# Solution: choosing one of the crystals that contain cadmium by its net spin moment per atom

I want to find, among 10 crystals that contain cadmium, one with a net spin moment per atom of 0.908 μB within 0.040 μB. Each candidate is calculated separately with HSE06 in the unnamed code.

For each candidate I already know the mean nearest-neighbour distance from earlier calculations:

```
candidate     structure  mean nearest-neighbour distance (Å)
Mn3CdTe4          P-43m                               2.7838
Mn3Cd2Re3Ge4       Cmmm                               2.5988
La2MnCdO6            R3                               2.0383
MnAlCdAgO4          I-4                               1.9341
MnCdTe2           P-4m2                               2.7894
MnCd4Te4Se          R3m                               2.7644
MnCd3Te4          P-43m                               2.7969
MnCd2Re5Ge4        Cmmm                               2.6065
Mn2CdReGe2         Cccm                               2.6149
La2MnCdO6           R-3                               2.0277
```

In earlier results for crystals that contain cadmium, the net spin moment per atom is mostly larger when the mean nearest-neighbour distance is larger. This tells me which candidate to try.

I start with La2MnCdO6 (R3), whose net spin moment per atom comes out as 0.300 μB. The result is below the target. Next I try Mn3Cd2Re3Ge4, whose mean nearest-neighbour distance is larger (2.5988 Å), and obtain 0.929 μB. With this I have found the crystal for the target of 0.908 μB after two runs.